The biaxial strain in the (001) plane at which Li2CdSiO4 (C2/m) reaches a target effective hole mass

At which biaxial strain in the (001) plane does the effective hole mass of Li2CdSiO4 (C2/m) come to 1.270 mₑ? We accept results within 0.004 mₑ. The calculations use PBE in CP2K. The runs are limited to -2.4, -1.2, 0 and +1.2 %.

The first result, at 0 %, is 1.296 mₑ. That is too high. To find out which way to go, we make a second run at -2.4 %. The result is 1.243 mₑ.

A linear estimate from the last two runs gives about -1.2 %. The closest setting we have is -1.2 %. The run there gives 1.268 mₑ. This is within the tolerance of the target, so the search ends.